## The mean nearest-neighbour distance of AlGa3P4 (P-43m) as a function of biaxial strain in the (001) plane

At which biaxial strain in the (001) plane does the mean nearest-neighbour distance of AlGa3P4 (P-43m) come to 2.33 Å, within 0.01 Å? We answer this with PET-OMAD-S calculations in UPET 0.3.1. Runs are available at -3, -1.5, 0, +1.5 and +3 % and at no other setting.

Our first run uses 0 % and returns 2.36 Å.

The value so far is too high. Since stretching a crystal usually moves its atoms apart, the search moves to −3 %, which gives 2.33 Å.

That meets the target of 2.33 Å within the tolerance, and the search stops after two runs.